Calculations with CP2K 2026.2 at the LDA level are applied to 9 crystals that contain manganese, one at a time, to find a crystal whose maximum atomic spin moment is 4.652 μB within 0.100 μB.

Earlier calculations provide the volume per atom for every candidate, as summarised below.

```
candidate           volume per atom (Å³)
MnO2 (P4_2/mnm)                    8.781
MnCrB8 (C2/m)                      7.062
MnBi2Te2Se2 (R-3m)                27.234
MnAlCdAgO4 (I-4)                  12.967
MnBiTe3 (C2/m)                    28.879
Mn2FeC6N6 (P-31m)                 12.400
Mn3PO7 (R3m)                      11.126
ZrMn2 (P6_3/mmc)                  13.376
MnHgTe2 (R3m)                     31.543
```

For crystals that contain manganese, earlier results show that the volume per atom and the maximum atomic spin moment mostly rise together, with a larger volume per atom usually coinciding with a larger maximum atomic spin moment, and the search made use of this.

1. MnAlCdAgO4 is taken as the first candidate and yields 4.493 μB.
2. As the result falls short of the target, the search turns to a crystal with a larger volume per atom, namely ZrMn2 (13.376 Å³), and obtains 0.980 μB.
3. Against expectation, ZrMn2 takes the search further from the target, showing that the volume per atom does not account for everything. Because the last value is too low, MnBiTe3 is chosen next for its larger volume per atom of 28.879 Å³, yielding 3.316 μB.
4. Since the target is undershot, the next candidate is MnHgTe2, whose volume per atom is larger at 31.543 Å³, and it returns 4.672 μB.

This crystal is therefore the one that was sought, and the search ended there.